For Al4PtRh (P4/mmm), the strain along [100] under uniaxial stress giving a mean nearest-neighbour distance of 2.5485 Å (within 0.0009 Å) is determined by PBEsol calculations in VASP. Runs can be made at 0, +1.5, +3 and +4.5 % and at no other settings.

The first run, at +4.5 %, gives 2.5602 Å. As the value is too high and stretching a crystal usually moves its atoms apart, the next run uses +3 %. The result is 2.5544 Å.

A straight line through the two latest results meets the target near +1.5 %, so +1.5 % is run next. It gives 2.5484 Å. With the target of 2.5485 Å met within tolerance, no further run is needed. The search took three runs.